Goal: a maximum zone-centre phonon frequency without LO shift of 326.34 cm⁻¹, to within 20.00 cm⁻¹. The candidates are 11 crystals of space group P-4m2. PBE calculations in VASP are run for one at a time.

The bulk modulus of every candidate is known from earlier calculations. Here they are.

| candidate | bulk modulus (GPa) |
|---|---|
| HfSiC2 | 167 |
| GaBAs2 | 87 |
| Zn2TeSe | 49 |
| AlBN2 | 258 |
| Cd2TeS | 43 |
| Cu3Ag3N2 | 89 |
| Hg2TeSe | 38 |
| GaAlN2 | 182 |
| Si3Sn | 70 |
| MgSnN2 | 124 |
| In2SbP | 46 |

A rule from earlier results applies to crystals of space group P-4m2. Those with a higher bulk modulus mostly have a higher maximum zone-centre phonon frequency without LO shift. So the bulk modulus guides the choice. Candidate one is Si3Sn. Its calculated maximum zone-centre phonon frequency without LO shift is 441.77 cm⁻¹. Above target, so the search turns to a lower bulk modulus. Hg2TeSe has 38 GPa and gives 135.73 cm⁻¹. Draw a straight line through the last two results. It reaches the target near a bulk modulus of 58 GPa. The closest remaining candidate is Zn2TeSe (49 GPa), which gives 183.75 cm⁻¹. The search ends here without a match. From the results so far and the rule behind the search, the wanted crystal should have a bulk modulus between 49 GPa and 70 GPa. None of the untried candidates falls in that range. The closest result came from Si3Sn, at 441.77 cm⁻¹.